### Finding the pressure that gives TiSi2O6 (C222) a target volume per atom

For TiSi2O6 (C222), find the pressure that gives a volume per atom of 15.642 Å³, within 0.040 Å³. Method MACE-MPA-0, program MACE 0.3.16. Choice of setting is restricted to 0, 2, 4 and 6 GPa.

The first setting, 4 GPa, gives 15.377 Å³. Because pressure lowers the volume per atom and the current value is too low, 0 GPa is tried next. It gives 15.930 Å³. By a linear estimate the target lies at about 2.1 GPa. Next run at 2 GPa, the nearest setting: 15.647 Å³. This lies within tolerance. No further runs are needed.